# Candidate search for a given elastic constant C13 among crystals of space group P6/mmm

11 crystals of space group P6/mmm are candidates. Goal: elastic constant C13 88.0 GPa within 3.0 GPa. The elastic constant C13 of each is computed in turn with MACE-MPA-0 in MACE 0.3.16. For each candidate, the formation energy is already available from earlier calculations. Values are listed below.

| candidate | formation energy (eV/atom) |
|---|---|
| NbCo6Ge6 | −0.224 |
| HfB2 | −1.027 |
| YGa2 | −0.676 |
| ZrCo6Si6 | −0.576 |
| FeNiSn2 | −0.099 |
| GaCo3Ge2 | −0.272 |
| LaAg3Si2 | −0.117 |
| MnCoGe2 | −0.198 |
| TiCu2 | −0.113 |
| TlSb2 | 0.056 |
| KNi2Hg9 | 0.033 |

Earlier results for crystals of space group P6/mmm show that those with a higher formation energy mostly have a lower elastic constant C13. This guides the choice of candidates.

Starting with FeNiSn2, the calculation gives 53.7 GPa.

Below target. ZrCo6Si6, whose formation energy is lower at −0.576 eV/atom, gives 110.4 GPa.

A straight line through the last two results puts the target at a formation energy of about −0.388 eV/atom. Nearest among those left: GaCo3Ge2 (−0.272 eV/atom), giving 84.3 GPa.

Outcome: no match. Expected formation energy: −0.576 eV/atom to −0.272 eV/atom, based on results to date and the rule guiding the search. Untried candidates in this interval: none. Closest: GaCo3Ge2, at 84.3 GPa. Total: three runs.